## Data on Mg4Zn3O7 (Imm2): volume per atom versus biaxial strain in the (010) plane

This section follows a search for the biaxial strain in the (010) plane that brings the volume per atom of Mg4Zn3O7 (Imm2) to 9.44 Å³, with a tolerance of 0.02 Å³, based on rigid-ion Morse runs in LAMMPS. Runs are available at 0, +1, +2 and +3 % and at no other settings, which means the setting in question can only be one of these.

The search begins at 0 %, where the result is 9.32 Å³.

It is known that stretching a crystal usually gives it more volume. With the current value too low, this pointed the search toward +1 %, and the run there gave 9.44 Å³.

That is close enough to 9.44 Å³ to fall within the tolerance, and no further runs were needed.